We have 15 crystals that contain palladium and want one whose density is 9.0 g/cm³, give or take 0.3 g/cm³. The density is calculated with PBEsol in VASP, one candidate at a time. For guidance we have the mean atomic mass of all candidates, as follows:

| candidate | structure | mean atomic mass (u) |
|---|---|---|
| CdPdF6 | R-3 | 41.6 |
| LaZnPd2 | P6_3/mmc | 104.3 |
| LiZrAlPd | F-43m | 57.9 |
| Cs2AgPdF6 | Fm-3m | 59.4 |
| MnCo2Pd5 | Cmmm | 88.1 |
| MnPdTe2 | P-3m1 | 104.1 |
| CoPdPt2Si2Ge2 | I4mm | 94.6 |
| Mn2FePd | P4/mmm | 68.0 |
| Fe2Pd | I4/mmm | 72.7 |
| Fe2PdPt | P4/mmm | 103.3 |
| Ni3Cu2PdSn2 | Pn-3m | 80.9 |
| Pd3Pt3Si2 | Pmmm | 120.1 |
| MnFePd6 | P4/mmm | 93.7 |
| Au3Pd3Ir4 | Pmmn | 167.9 |
| PdPt7Si7Ge | Pm | 108.8 |

In earlier results for crystals that contain palladium, those with a higher mean atomic mass have tended to show a higher density, and we use that to choose the next candidate. The search opens with LiZrAlPd. Its density is 6.2 g/cm³. Since we fell short, the next candidate is Ni3Cu2PdSn2, whose mean atomic mass is higher at 80.9 u. It comes out at 9.9 g/cm³. A straight line through the last two results puts the target at a mean atomic mass of about 75.3 u. Of the candidates left, Fe2Pd comes closest, with 72.7 u, and it gives 9.6 g/cm³. From the last two points, a straight line suggests a mean atomic mass of about 56.3 u. We picked Cs2AgPdF6, the closest remaining candidate at 59.4 u, and got 5.9 g/cm³. Drawing a straight line through the two latest results, the target should sit at a mean atomic mass of roughly 70.5 u. Among those left, Mn2FePd is nearest at 68.0 u. Its result is 9.0 g/cm³. This crystal meets the target of 9.0 g/cm³, which completes the search.